**A target minimum direct gap among crystals that contain indium**

Which of the 10 crystals that contain indium has a minimum direct gap of 4.135 eV, within 0.100 eV? We calculate the minimum direct gap of one candidate after another with HSEsol in VASP 6.6.1. Before these calculations, the structures were relaxed with PBEsol, which is not the method used for the values themselves. Each candidate's mean atomic mass is known already. These values are listed below.

```
candidate,mean atomic mass (u)
AlInO3 (R3),38.0
Ga3In2As5 (C2),81.3
Al3InP4 (P-43m),40.0
Lu2GaInO6 (P-6m2),63.0
GaInSb2 (R3m),107.0
Y4Sc3InN8 (P2/m),44.8
GaIn2P3 (P3m1),65.4
Lu2InN3 (P-3m1),84.5
ScAl2InO6 (R3),31.0
In2SiGeO7 (Cm),40.2
```

Earlier results for crystals that contain indium show that those with a higher mean atomic mass mostly have a smaller minimum direct gap, and we use this to guide the choice of the next candidate.

The first candidate is Lu2InN3, whose minimum direct gap comes out at 3.186 eV.

As this falls short, the next choice is GaIn2P3, whose mean atomic mass of 65.4 u is lower, and its result is 1.351 eV.

Contrary to the rule of thumb, GaIn2P3 takes us further from the target. The mean atomic mass evidently does not decide everything, and we go on from here. Since the result is below the target, we turn to a crystal with a lower mean atomic mass, namely AlInO3 (38.0 u). It gives 4.152 eV.

The search is thus finished after three runs, since this crystal is the one we set out to find.